## Matching a target electron affinity within films that contain arsenic

We are looking for a crystal among 16 films that contain arsenic with an electron affinity of 3.988 eV, give or take 0.030 eV. Each candidate is calculated in turn with PBE in GPAW. The structures used here come from an earlier relaxation with PBEsol.

For each candidate, the band gap is already known from earlier calculations:

| candidate | crystal structure | film | band gap (eV) |
|---|---|---|---|
| Al2BiAs(11-20) | P3m1 | 6.4 Å | 0.26 |
| AlGa2As2P(11-20) | P3m1 | 4.0 Å | 1.78 |
| AlAs(110) | zinc blende | 18.1 Å | 0.93 |
| In2AsP(11-20) | P3m1 | 8.4 Å | 1.32 |
| AlGaAsN(11-20) | R3m | 5.3 Å | 0.52 |
| BAsO4(100) | I-4 | 4.5 Å | 2.84 |
| Mg5Si5Sb2As8(11-20) | – | 10 Å, Sb at the surface | 0.32 |
| Ga2InAs3(110) | Cmc2_1 | 8.0 Å | 1.35 |
| Ga2In2Sb3As(11-20) | – | 9 Å, As at the surface | 1.06 |
| GaAs(110) | zinc blende | 4.0 Å | 1.61 |
| Ga5As3P2(100) | Imm2 | 3.9 Å | 1.74 |
| Al2SbAs(11-20) | P3m1 | 8.4 Å | 1.35 |
| Al3Sb2As(11-20) | P3m1 | 10.6 Å | 0.57 |
| GaAlAs2(010) | Cm | 4.0 Å | 1.76 |
| Al2Ga2AsP2Cl3(100) | – | 10 Å, As at the surface | 1.34 |
| BeGeAs2(11-20) | P3m1 | 9.5 Å | 0.49 |

In earlier results for films that contain arsenic, the crystals with a smaller electron affinity were mostly the ones with a larger band gap, so we use the band gap to guide the search.

First up is Al2SbAs(11-20), with an electron affinity of 3.635 eV.

To bring the value up, we choose a crystal with a smaller band gap, namely Al3Sb2As(11-20) (0.57 eV). The result is 4.221 eV.

A straight line through the last two results puts the target at a band gap of about 0.88 eV. Of the candidates left, AlAs(110) comes nearest (0.93 eV), and it gives 4.262 eV.

AlAs(110) does not follow the rule of thumb: its result moved away from the target. So the band gap is not everything, and we continue. To bring the value down, we choose a crystal with a larger band gap, namely Al2Ga2AsP2Cl3(100) (1.34 eV). The result is 3.994 eV.

So this crystal matches within the tolerance, and the search stops here.